LDA calculations in CP2K are used to find the biaxial strain in the (001) plane at which Ge3Sn5O8 (Imm2) has a minimum direct gap of 0.730 eV, to within 0.010 eV. Geometry relaxation was done separately, with r2SCAN+rVV10. The available settings are 0, +0.75, +1.5 and +2.25 %, and no runs can be made at other values.

Run 1 at 0 % yields 0.558 eV.

The first run used a setting at one end of the available range, and its value came out too low. Only settings on one side remain, so the next run uses +1.5 %. It gives 0.735 eV.

That lies close enough to the target of 0.730 eV, and the search stops here after two runs.

Between the runs, an interpolation puts exactly 0.730 eV at about +1.458 %.